## Searching for a wanted volume per atom across crystals that contain sulfur

The task is to pick, from 13 crystals that contain sulfur, a crystal whose volume per atom is 21.5 Å³, give or take 0.4 Å³. Each candidate is calculated in turn with PBEsol, using VASP. The table below lists the mean atomic mass of each candidate, which is already known:

```
candidate           mean atomic mass (u)
CrCdS2 (R3m)                        57.1
Sn2Pb4TeSeS4 (C2)                  116.8
BaMoSO2 (P4/mmm)                    59.5
NaGaTeS (R3m)                       63.1
LiSbS2 (I4_1/amd)                   48.2
CdHg3TeS3 (Pmm2)                   117.2
Zr3TiS8 (R-3m)                      48.2
MnCoS (P-43m)                       48.6
HgSnS2 (P4/mmm)                     95.9
Lu2MnS4 (spinel)                    76.2
Ba4TiSn3S12 (I4mm)                  66.9
Li2ScBiS4 (C2/m)                    49.5
LiGa2CuS4 (Ama2)                    42.3
```

Earlier calculations on crystals that contain sulfur show a trend that guides our choice: crystals of this kind with a higher mean atomic mass mostly have a larger volume per atom. First we take MnCoS, for which the volume per atom is 13.3 Å³. Too low. So the next pick has a higher mean atomic mass. Sn2Pb4TeSeS4, with 116.8 u, gives 26.8 Å³. Joining the last two results with a straight line points to a mean atomic mass near 90.0 u. We choose HgSnS2, whose mean atomic mass of 95.9 u is closest, and get 21.8 Å³. That is within the tolerance, which means we have found the crystal we wanted.